The task was to find, by calculation with bond-order in LAMMPS, the biaxial strain in the (0001) plane at which ZnCdTe2 (R3m) has a volume per atom of 30.1 Å³ within 0.1 Å³. Keep in mind that we can run it at -4.5, -3, -1.5 and 0 %, and at no other setting.

The first run was at 0 %, with a result of 30.7 Å³. The value so far is too high. Since stretching a crystal usually gives it more volume, the next setting belongs on the side that corrects this, so I tried −1.5 %, which gives 30.1 Å³. With 30.1 Å³ at −1.5 %, the target is met. In all, this took two runs.